For ScAlO3 (R3c), a band gap of 4.92 eV is targeted, with a tolerance of 0.02 eV. The biaxial strain in the (0001) plane is varied, and each setting is calculated with PBEsol in Quantum ESPRESSO. Each calculation must use one of the settings -1.6, -0.8, 0, +0.8 and +1.6 %. Settings outside this list are not available.

The first run, at 0 %, gives 4.76 eV.

The result lies below the target. To find the direction, a second run follows at +1.6 %, giving 4.56 eV.

A straight line through the last two runs reaches the target at about −1.28 %. The nearest available setting is −1.6 %, which gives 4.92 eV.

With this result, the target of 4.92 eV is met within the tolerance. The search is complete.